At what biaxial strain in the (001) plane does ScAlGaInO6 (Cm) reach a volume per atom of 11.62 Å³, to within 0.03 Å³? Calculations with PBEsol in VASP can settle this. Only the following settings are available for the runs: -1.2, 0, +1.2 and +2.4 %.

The first run, at 0 %, gives 11.81 Å³. At this point the result is too high. The physics helps here: stretching a crystal usually gives it more volume. So −1.2 % is the sensible next step, and it returns 11.62 Å³. That is within the tolerance, so the search stops here.